Which share of P replaced by As brings the volume per atom of Mg3P2 (Pn-3m) to 21.814 Å³, give or take 0.100 Å³? The answer comes from PW91 calculations in GPAW 26.7.0. Results are available for 0, 25, 50, 75 and 100 %, and nowhere in between.

The first run, at 25 %, gives 22.286 Å³. This is too high, and one run does not show which way to go, so a second run follows at 50 %. It gives 22.816 Å³. By a linear estimate from the last two runs, the target lies at about 3 %. Running at 0 %, the nearest available setting, gives 21.783 Å³. This is within the tolerance, so the search ends here.